Pressure needed for a target mean nearest-neighbour distance of Kr (fcc)

This search varies the pressure for Kr (fcc). The target mean nearest-neighbour distance is 3.788 Å, within 0.040 Å. Each run is a calculation with HSE06+D3 in VASP 6.6.1. Only the settings 0, 2, 4, 6 and 8 GPa can be computed.

First run at 0 GPa. Result: 4.258 Å.

The value is too high. We know that pressure usually brings the atoms closer together. So we move to 4 GPa. The result is 3.618 Å.

Drawing a straight line through the last two results points to about 2.9 GPa. The next run is at 2 GPa, the nearest possible. It gives 3.775 Å.

This lies within the tolerance. The search is complete after three runs.